The target is a volume per atom of 30.5 Å³ for GaSb (wurtzite), with a tolerance of 0.1 Å³. The setting varied is biaxial strain in the (0001) plane, and each point is calculated with PBE in VASP. Runs are restricted to 0, +1.2, +2.4 and +3.6 %, with no intermediate settings possible.

The search begins at 0 %, with a result of 30.0 Å³. The value so far is too low. Since stretching a crystal usually gives it more volume, the next run uses +1.2 %, which gives 30.6 Å³. The tolerance is met, and the search concludes. Interpolation between the runs puts the exact value of 30.5 Å³ at about +1.00 %.